## The share of Ti replaced by Hf needed for a set lattice parameter c of ZrTi3O8 (C222)

Runs with MACE-MPA-0 in MACE 0.3.16 are to find the share of Ti replaced by Hf at which the lattice parameter c of ZrTi3O8 (C222) is 5.478 Å, within 0.010 Å. The settings are limited to 0, 33.3, 66.7 and 100 %.

At 33.3 % the result is 5.546 Å.

Above target, direction unknown. Second run at 100 %: 5.702 Å.

By a linear estimate the target lies at about 4 %. Next run at 0 %, the nearest setting: 5.483 Å.

The target of 5.478 Å is met within tolerance, so the search stops here.